This entry records the search for the share of Pt replaced by Pd at which the mean nearest-neighbour distance of PtSi2 (Pnnm) reaches 2.3935 Å, within 0.0002 Å. Each run is an r2SCAN calculation performed in VASP 6.6.1. Calculations are available only at the following settings: 0, 25, 50, 75 and 100 %.

Starting at 75 %, the value obtained is 2.3957 Å.
Being too high, this value calls for a second run, since the direction cannot be inferred from one point. At 100 % the result is 2.3977 Å.
The straight line defined by the last two runs meets the target at approximately 47 %. The next run is therefore made at 50 %, the nearest available setting, giving 2.3936 Å.
The result is within the tolerance, so no further run is needed. In total, three runs were made.